### Required share of Cl replaced by Br for a given electronic permittivity of BeCl2 (Ibam)

For BeCl2 (Ibam) I looked for the share of Cl replaced by Br that gives an electronic permittivity of 2.654, accepting a deviation of up to 0.020. The calculations were done with PBE+D3(BJ) in VASP 6.6.1. The settings open to me are 0, 25, 50, 75 and 100 %. Nothing in between can be run.

The first run, at 100 %, gives 3.121.

The first run was at the end of the setting range, and its value was too high. With only one direction left, I moved to 75 %, which gave 2.986.

A linear estimate from the last two points puts the target near 14 %. I ran the closest setting, 25 %, and got 2.752.

From the last two runs, a linear estimate points to about 4 %, so I chose 0 % as the nearest available setting. It gives 2.650.

The result is within tolerance of the target, so no further runs are needed. Total: four runs.

The complete run log, in order of execution, is as follows.

<table>
<tr><th>share replaced (%)</th><th>electronic relative permittivity</th></tr>
<tr><td>100</td><td>3.121</td></tr>
<tr><td>75</td><td>2.986</td></tr>
<tr><td>25</td><td>2.752</td></tr>
<tr><td>0</td><td>2.650</td></tr>
</table>